## Picking one of the crystals that contain scandium by its Young's modulus

We search 17 crystals that contain scandium for a Young's modulus of 273 GPa, allowing a deviation of 10 GPa. The calculations, one candidate at a time, use PET-OMat-S in UPET.

For every candidate the formation energy is known from earlier calculations, and the table below summarises these values.

```
candidate,formation energy (eV/atom)
NaScInHg (P4/nmm),-0.25
Sc2Te2Se (P-6m2),-1.20
ScAlGa2N4 (P-42m),-0.96
Sc4In3N7 (Cm),-0.97
Y3Sc2GaN6 (P3m1),-1.49
Sc5Ga2N7 (R-3m),-1.40
YSc3In2N6 (C2/m),-1.13
ScMn3S4 (Pm-3m),-0.89
ScTiSi (P4/nmm),-0.69
Sc3GaIn2N6 (Pm),-0.85
YScPb (I4/mmm),-0.48
ScAl2InN4 (Ama2),-1.06
YSc6AlN8 (C2/m),-1.78
YSc3In4N8 (P3m1),-0.82
LuScBiP (P2_1/m),-1.07
CaMgScGe2 (Cmmm),-0.59
ScInC3N6 (Cm),-0.33
```

For crystals that contain scandium, earlier results suggest that a higher formation energy mostly goes with a lower Young's modulus. This trend helps us decide which candidate to try next. We begin the search with Sc3GaIn2N6, obtaining a Young's modulus of 201 GPa. That falls short of the target, so we move to YSc3In2N6, which has a lower formation energy of -1.13 eV/atom. The calculation gives 270 GPa. This crystal is therefore the one we were looking for, and the search ends here.